The question addressed here is which pressure gives TiRuS4 (Cmmm) a mean nearest-neighbour distance of 2.3041 Å, to within 0.0030 Å. Runs are carried out with PET-OMat-S in UPET 0.3.1. Runs may be carried out at 0, 2.5, 5, 7.5 and 10 GPa, and at no other settings.

Run one is made at 0 GPa and gives 2.3575 Å.

It is known that pressure usually brings the atoms closer together. With the present value too high, the search therefore moves to 5 GPa, which returns 2.3270 Å.

The step helped but fell short, and so 10 GPa, beyond it, is tried next. It gives 2.3023 Å.

The target is reached to within tolerance, and the search ends.

An interpolation between runs places the exact value of 2.3041 Å at around 9.64 GPa.